Screening crystals that contain hydrogen for a given band gap

A band gap of 0.579 eV, within 0.050 eV, is sought among 8 crystals that contain hydrogen. Candidates are calculated one after another with r2SCAN+rVV10 in the unnamed plane-wave code. The crystal structures had been relaxed with rVV10 before these calculations. The table below gives the known mean atomic mass of every candidate.

```json
[
  {"candidate": "CoAuH4O4", "structure": "P-1", "mean atomic mass (u)": 32},
  {"candidate": "CoCuH4O4", "structure": "P-1", "mean atomic mass (u)": 19},
  {"candidate": "MnFeH4O4", "structure": "P2/m", "mean atomic mass (u)": 18},
  {"candidate": "VCuH4O4", "structure": "P-1", "mean atomic mass (u)": 18},
  {"candidate": "FeNiH4O4", "structure": "P2/m", "mean atomic mass (u)": 18},
  {"candidate": "LiCoH4O4", "structure": "P-1", "mean atomic mass (u)": 13},
  {"candidate": "NiCuH4O4", "structure": "P-1", "mean atomic mass (u)": 19},
  {"candidate": "FePtH4O4", "structure": "P2/m", "mean atomic mass (u)": 32}
]
```

Among crystals that contain hydrogen, a higher mean atomic mass mostly goes with a smaller band gap, according to earlier results. The search made use of this. The search begins with LiCoH4O4, which gives 1.953 eV. The result is above the target. So the next candidate has a higher mean atomic mass: CoAuH4O4, at 32 u. It gives 0.000 eV. The result is too low. The next crystal, CoCuH4O4, has a lower mean atomic mass of 19 u. It yields 0.532 eV. The search ends with CoCuH4O4. Its value of 0.532 eV meets the target.